# Finding the share of Zn replaced by Mg at which ZnSiN2 (R3m) reaches a target Young's modulus

Target: a Young's modulus of 236.9 GPa ± 0.9 GPa for ZnSiN2 (R3m). Runs with PET-OMat-S+D3(BJ) in UPET vary the share of Zn replaced by Mg until the target is met. Runs are possible only at 0, 33.3, 66.7 and 100 %.

A run at 33.3 % opens the search with 228.1 GPa. The result falls short of the target. With one run the direction is unknown, so the next run uses 100 %, which gives 219.6 GPa. That step went in the wrong direction. A run on the opposite side, at 0 %, gives 237.5 GPa. The value falls within the tolerance. No further run is needed.